Which of the crystals of space group R-3m has the wanted bulk modulus?

The goal here is to find, among 11 crystals of space group R-3m, a crystal with a bulk modulus of 106.2 GPa, within 10.0 GPa. Each candidate is calculated separately with r2SCAN in VASP.

The mean nearest-neighbour distance of each candidate is known from earlier calculations and is listed below.

```
candidate  mean nearest-neighbour distance (Å)
LaTlS2                                  3.0012
SiC                                     1.7607
LaAgO2                                  2.1371
LaTlSe2                                 3.1111
SrCaO2                                  2.4728
LaTlTe2                                 3.3119
AlCuSe2                                 2.3278
ScTlSe2                                 2.8725
RhPb                                    2.7967
ReB3                                    1.8341
TaW2B6                                  1.9466
```

Earlier results for crystals of space group R-3m show that those with a larger mean nearest-neighbour distance mostly have a lower bulk modulus. We use this to guide the choice of the next candidate. A first calculation for SiC gives 204.3 GPa. Too high. The next choice is AlCuSe2, with a larger mean nearest-neighbour distance of 2.3278 Å, and it yields 66.7 GPa. Drawing a straight line through the previous two points, the target should be near a mean nearest-neighbour distance of 2.1650 Å. The nearest remaining candidate is LaAgO2, at 2.1371 Å, which gives 99.6 GPa. That is close enough to 106.2 GPa, and the search among the crystals is complete.